Finding the biaxial strain in the (001) plane at which CaBrCl (P2/m) reaches a given in-plane stress

Using PBEsol in VASP, we search for the biaxial strain in the (001) plane at which the in-plane stress of CaBrCl (P2/m) lies within 0.060 GPa of 0.292 GPa. In this exercise the calculations can be carried out only at the settings -2.4, -1.2, +1.2 and +2.4 %, so the answer must be chosen from among these values.

A first calculation at +2.4 % yields 0.645 GPa. At this stage the value is too high. It is known that more stretching needs more tensile stress, and so the setting +1.2 % should bring the value closer to the target. The run gives 0.304 GPa. This is within the tolerance of the target, so the search ends here.